The aim is to find the pressure at which the volume per atom of In3SbAsN (P3m1) reaches 26.23 Å³, within 0.03 Å³. Calculations with SevenNet-l3i5 in SevenNet 0.13.0 are used to answer this. At settings other than 0, 0.5, 1 and 1.5 GPa, no runs could be done.

At 0 GPa, the first calculation gives 26.47 Å³. Up to this point the value was too high. It is known that pressure lowers the volume per atom, so the search moved to 1 GPa and obtained 25.99 Å³. A linear estimate from the last two runs puts the target at about 0.50 GPa, so the next run is at 0.5 GPa, the nearest setting available. It gives 26.23 Å³. This is within the tolerance, so the search ended after three runs.